The question: at which biaxial strain in the (100) plane does the mean nearest-neighbour distance of CuBSe2 (I-42d) reach 2.1262 Å, within 0.0020 Å? Calculations with HSE06 in the unnamed code answer it. Only the settings -4.5, -3, -1.5 and 0 % are open to us.

We begin at -3 %. The result is 2.1377 Å.

So far the value is too high. We know that stretching a crystal usually moves its atoms apart. The search therefore moves to -4.5 %. The result is 2.1273 Å.

This falls within the tolerance. No further runs are needed.